# PtTeSe (single layer) and share of Se replaced by S: a step-by-step search for a wanted mean nearest-neighbour distance

The task is to find the share of Se replaced by S at which PtTeSe (single layer) has a mean nearest-neighbour distance of 2.5954 Å, give or take 0.0040 Å. We use SevenNet-0 in SevenNet 0.13.0 and try one setting after another. Only 0, 25, 50, 75 and 100 % are available as settings for the runs, and any answer must be chosen from among them.

A first run at 100 % gives us 2.5134 Å.

Since the first run sat at the edge of the available settings and its value was too low, all remaining candidates lie on one side. Of these, 50 % comes next, and it gives 2.5331 Å.

That step helped, though not enough. Going further, to 0 %, we get 2.5947 Å.

This is close enough to 2.5954 Å to count as a match, so no further runs are needed. In total we made three runs.